For FeNiPdPt (Pmmm), the strain along [001] under uniaxial stress is sought that gives a density of 12.67 g/cm³ to within 0.01 g/cm³. Each setting is evaluated with PET-OMat-S in UPET. Runs can be carried out at -2, -1, 0, +1 and +2 %, and at no other settings.

At -1 %, the initial calculation yields 12.75 g/cm³.

It is known that stretching a crystal usually lowers its density. With the current value too high, the search therefore continues at 0 %, where the result is 12.71 g/cm³.

The last two runs, joined by a straight line, point to roughly +1.0 %. Since +1 % is the nearest setting available, it is calculated next and gives 12.67 g/cm³.

With this value inside the tolerance, no further runs are needed.